## Finding the biaxial strain in the (110) plane that gives AlNi (CsCl type) a chosen density

The question here is which biaxial strain in the (110) plane brings the density of AlNi (CsCl type) to 5.998 g/cm³, with a tolerance of 0.010 g/cm³. The runs were done with PBEsol in VASP. The set of possible settings is limited to -1.6, -0.8, 0, +0.8 and +1.6 %.

Starting at 0 %, we get 6.064 g/cm³. So far the result is too high, and stretching a crystal usually lowers its density. That points to +0.8 % as the next setting. It gives 6.001 g/cm³. That is within the tolerance, which ends the search after two runs.